**Setting the volume per atom of MgZnSn2O6 (R3): a search over pressure**

MgZnSn2O6 (R3): the pressure is sought at which the volume per atom equals 11.01 Å³ within 0.03 Å³. Runs use PBEsol in VASP 6.6.1. The available settings are limited to 0, 2, 4, 6 and 8 GPa.

The search begins at 0 GPa, with a result of 11.40 Å³. Current result: too high. Because pressure lowers the volume per atom, the search moves to 2 GPa. Result: 11.26 Å³. By a linear estimate the target lies at about 5.6 GPa. The next run is at the nearest available setting, 6 GPa: 11.00 Å³. The run at 6 GPa meets the target of 11.01 Å³ with 11.00 Å³, after three runs.